# Finding the biaxial strain in the (100) plane that gives MgCd2Te2S (Imm2) a chosen minimum direct gap

Using GPAW with TASK, we search for the biaxial strain in the (100) plane at which MgCd2Te2S (Imm2) reaches a minimum direct gap of 1.973 eV, within 0.020 eV. Before these calculations, the structures had been relaxed with another method, PBE. Calculations are available only at the following settings: 0, +1, +2 and +3 %.

The search begins at 0 %, where the result is 2.205 eV. Since the first run already sat at one end of the range of settings and its value was too high, the remaining candidates all lie on one side of it. Of these, +2 % comes next, and it gives 1.961 eV. With this, the target of 1.973 eV is met within the tolerance, and the search is complete.